Using PBE+D3(BJ) in the unnamed code, we search for the biaxial strain in the (0001) plane that gives Pt3Se4S2 (R3) a volume per atom of 18.96 Å³, within 0.02 Å³. The choice is limited to -2, -1, 0, +1 and +2 %, because runs were possible only at these settings.

At +2 %, the first calculation gives 19.19 Å³.

Up to this point the value was too high. It is known that stretching a crystal usually gives it more volume, so the search moved to +1 % and obtained 19.07 Å³.

A linear estimate from the last two runs puts the target at about +0.1 %, so the next run is at 0 %, the nearest setting available. It gives 18.96 Å³.

This is within the tolerance, so the search ended after three runs.